Calculations with PBEsol in VASP 6.6.1 are used to find at which biaxial strain in the (001) plane the volume per atom of Y2VPO8 (I-4m2) comes to 12.005 Å³, within 0.030 Å³. Calculations can be done at -3, -2, -1 and 0 % only.

First run: −1 %, giving 12.358 Å³. The value so far is too high. Since stretching a crystal usually gives it more volume, the next setting is −2 %. It gives 12.184 Å³. A straight line through the last two runs reaches the target at about −3.0 %. The nearest available setting is −3 %. It gives 12.018 Å³. This meets the target. At −3 % the value is 12.018 Å³. The search took three runs.